Ionisation energy of Si3Sn (P3m1) as a function of thickness of a hydrogen-capped film with (11-20) faces

Calculations with HSEsol in the unnamed plane-wave code are used to determine the thickness of a hydrogen-capped film with (11-20) faces at which Si3Sn (P3m1) has an ionisation energy of 5.91 eV, within 0.05 eV. For the relaxation of the structures, which was done first, r2SCAN was used. Runs can be carried out at 4, 6, 8 and 10 Å, and at no other settings.

Starting at 10 Å, the calculation returns 4.89 eV. Because the opening run at the extreme end of the range already produced a value below the target, the search could move in one direction only. At 8 Å the result was 5.10 eV. Since the last step did not go far enough, the setting is moved further in the same direction, to 6 Å, where the result is 5.50 eV. Further along in the same direction, at 4 Å, the calculation gives 5.92 eV, as the previous step was too short. This lies within the tolerance, and the search ends.